### Choice of pressure for a set lattice parameter b of W3MoSe8 (Pmm2)

This entry seeks the pressure at which W3MoSe8 (Pmm2) has a lattice parameter b of 12.4169 Å. A deviation of 0.0300 Å is accepted. The runs use PBE+D3(BJ) in VASP. Each run must use one of the settings 0, 1.5, 3 and 6 GPa.

Run one is at 0 GPa. It gives 12.7729 Å. The value so far is too high. It is known that pressure usually shortens the lattice parameters. The next setting is chosen on the side this points to. That setting is 3 GPa. It gives 12.4115 Å. This lies within the tolerance, and the search ends. By interpolation, the value of 12.4169 Å lies at about 2.96 GPa.